# Tuning the change in volume per atom of HfSe2 (P4_2/nmc) by pressure

The question addressed here is what pressure gives HfSe2 (P4_2/nmc) a change in volume per atom of -2.391 %, allowing a deviation of 0.090 %. It is answered by calculations with PBE in CP2K. The setting may take the values 0.5, 1, 1.5 and 2 GPa and no others.

The first run, at 0.5 GPa, gives -0.626 %. The value from the first run, taken at an end of the range, was too high. Since the search cannot go further in that direction, it proceeds to 1 GPa, where the value is -1.229 %.

From a linear estimate based on the last two runs, about 1.96 GPa is expected to give the target. The calculation is therefore run at 2 GPa and returns -2.375 %. This result is close enough to the target, within the stated tolerance, and the search ends at this point.